The task is to find, among 12 films that contain zinc, one whose ionisation energy is 5.84 eV to within 0.03 eV. Each candidate is calculated in turn with PBEsol in Quantum ESPRESSO. Earlier calculations give the mean nearest-neighbour distance of each candidate, listed in the table below.

```
candidate	crystal structure	film	mean nearest-neighbour distance (Å)
ZnCdTe2(11-20)	–	9 Å, Te at the surface	2.65
MnZnCl2F2(100)	Cmmm	10.2 Å	2.14
ZnBeHgTe3(010)	Cm	4.3 Å	2.46
MgZnO2(11-20)	P3m1	6.5 Å	1.91
MgZnCdTe3(10-10)	P6_3mc	7.7 Å	2.68
ScZnAlO4(11-20)	R3m	4.9 Å	1.85
ZnCd2SeS2(010)	Imm2	12.2 Å	2.39
V2Zn2O7(110)	C2/m	10.1 Å	1.77
ZnS(110)	zinc blende	7.6 Å	2.26
K4ZnAs2(11-20)	R-3m	14.2 Å	2.84
ZnCd3Se4(010)	Cm	6.3 Å	2.50
Zn3CdHgS5(11-20)	R3m	7.8 Å	2.31
```

Since earlier results for films that contain zinc show the ionisation energy mostly falling as the mean nearest-neighbour distance rises, we choose candidates with this in mind. For the first candidate, K4ZnAs2(11-20), we obtain an ionisation energy of 2.89 eV. The result is below the target. The next candidate should have a smaller mean nearest-neighbour distance, so we take ScZnAlO4(11-20) (1.85 Å) and obtain 5.88 eV. The linear estimate from the last two results is a mean nearest-neighbour distance of about 1.86 Å. We take MgZnO2(11-20), whose mean nearest-neighbour distance of 1.91 Å is nearest, and obtain 5.83 eV. This is the crystal we were looking for, so the search ends after three runs.